For La2Lu2Y2O9 (P3m1), find the strain along [0001] under uniaxial stress that gives a volume per atom of 14.21 Å³, to within 0.02 Å³. You compute each setting with r2SCAN in the unnamed plane-wave code. You can run the calculation only at -2.4, -1.2, 0, +1.2 and +2.4 %.

Run one uses −1.2 % and returns 14.12 Å³. So far the result is too low. We know that stretching a crystal usually gives it more volume. This tells us which side to search, and the next run uses +1.2 %, which gives 14.28 Å³. The last two runs, joined by a straight line, suggest about +0.2 %. The closest available choice is 0 %, and it yields 14.20 Å³. This lies within the tolerance, so the search stops.

The following table gathers the runs described above, in the order in which they ran.

| strain (%) | volume per atom (Å³) |
|---|---|
| −1.2 | 14.12 |
| 1.2 | 14.28 |
| 0 | 14.20 |